For SiC (P3m1), the strain along [1-100] under uniaxial stress is varied until the median optical transition energy is within 0.01 eV of 8.74 eV. All runs use r2SCAN (shifted to the B1WC gap) in VASP. The data set contains runs at -2, -1, 0, +1 and +2 % and at no other settings.

Run 1: 0 %, result 8.65 eV.
The result is too low. A second point at -1 % is needed to establish the direction. It gives 8.70 eV.
A linear estimate based on the last two runs gives -1.8 %. The closest available setting is -2 %. It yields 8.74 eV.
This value meets the target within the tolerance, and the search is finished after three runs.